The task is to find which of 11 crystals that contain carbon has a transverse speed of sound of 3.327 km/s, within 0.100 km/s. For this, the transverse speed of sound of one candidate after another is calculated with PBE, using VASP. The table below gives the volume per atom for each candidate, as obtained in earlier calculations.

```
candidate,structure,volume per atom (Å³)
GeSiC2,I-42d,11.320
Ga2CS,R3m,16.590
SiGe3C4,P-43m,11.755
Mg2Se3C2O3,C2,20.565
HfVCN,P4/mmm,10.756
Hf2TiSi3C6,P31m,12.746
Ta2NbCN2,Amm2,11.816
WSiC2,R3m,11.776
Nb4CN3,Cmmm,10.955
Ta3MoC4,Pm-3m,11.040
Ni3PbC,Pm-3m,12.381
```

From earlier results it is known that, for crystals that contain carbon, the transverse speed of sound is mostly lower when the volume per atom is larger. This rule, which is limited to crystals that contain carbon, is followed here.

The calculation is first made for GeSiC2, giving 6.027 km/s. The value is too high. The next candidate is therefore Ga2CS, whose volume per atom of 16.590 Å³ is larger, and 3.286 km/s is found for it. The target, 3.327 km/s, is met within the tolerance, so the search ends with this crystal after two runs.